**On the biaxial strain in the (001) plane required for a given band gap of SrCaTi2O6 (I-42m)**

At what biaxial strain in the (001) plane does the band gap of SrCaTi2O6 (I-42m) reach 2.359 eV, to within 0.010 eV? This question is addressed here by calculations with PBE in VASP. The set of settings at which calculations were possible is limited to -4.5, -3, -1.5 and 0 %.

The search begins at 0 %, where the value obtained is 2.140 eV.

A value that is too low at an extreme setting leaves only one direction open. Accordingly, −3 % was examined next, and it gave 2.300 eV.

Drawing a straight line through the two most recent results suggests about −4.1 %. The run is therefore made at −4.5 %, the nearest available setting, and yields 2.354 eV.

With this result inside the tolerance, the search is complete after three runs.